The aim is to find, among 14 crystals of space group Immm, one with a mean nearest-neighbour distance of 2.8863 Å, within 0.0300 Å. Candidates are calculated one after the other with PET-OMAD-S in UPET. Known beforehand for all candidates is the mean atomic mass, given here:

```
candidate	mean atomic mass (u)
MgHg2Se3	110.4
TaNb2CN2	67.8
Nb3B4	46.0
Zr2HfN3	67.2
K4NaCl5	35.7
Ta2SiGe	115.7
Zr2TiN3	45.4
CuAu3Sn2	148.6
MoB4	27.8
BiSbSe3	113.5
Ag5Br2Cl3	80.6
W2MoSi6	70.2
Sc2TiN3	30.0
Y2InN3	55.8
```

The search is guided by earlier results for crystals of space group Immm, in which a higher mean atomic mass mostly came with a larger mean nearest-neighbour distance. First, Y2InN3 is calculated. Result: 2.3817 Å. The value is too low. The candidate BiSbSe3 has a higher mean atomic mass, 113.5 u, and its result is 2.8699 Å. The crystal meets the criterion, so no further candidate is needed. Total: two runs.